The task is to pick out, from 12 crystals that contain molybdenum, one that has a minimum direct gap of 2.76 eV within 0.10 eV. We calculate the minimum direct gap for a single candidate at a time with LAK, run in VASP. It is important to know that the atomic positions and cell shapes came from an earlier relaxation with PBEsol.

The following table lists the candidates together with their mean atomic mass, which is already known.

```
candidate         mean atomic mass (u)
WMoO6 (P4cc)                      47.0
MgMoO4 (Cmcm)                     30.7
CaZrMoO6 (P312)                   35.9
W3MoO12 (P4/mmm)                  52.5
Li4CrMoO8 (Amm2)                  21.7
Na2ZrMoO6 (R3)                    32.9
CaMoSnO6 (P312)                   39.0
W3MoO12 (Amm2)                    52.5
Na2MoSiO6 (R-3)                   26.6
WMoO6 (P4mm)                      47.0
Na2TiMoO6 (R3)                    28.6
WMoO6 (Cmcm)                      47.0
```

Earlier results for crystals that contain molybdenum show that those with a higher mean atomic mass mostly have a smaller minimum direct gap, and we can use this to guide our choice.

The first candidate is W3MoO12 (P4/mmm), and the calculation gives a minimum direct gap of 0.70 eV. That falls short of the target, so we move to a lower mean atomic mass and calculate CaZrMoO6 (35.9 u). The result is 3.27 eV. From a linear estimate based on the last two results, the target lies at a mean atomic mass of about 39.2 u. Among those left, CaMoSnO6 is nearest (39.0 u) and gives 2.71 eV. Since this result falls within the tolerance, we have found the crystal that matches 2.76 eV, after three runs.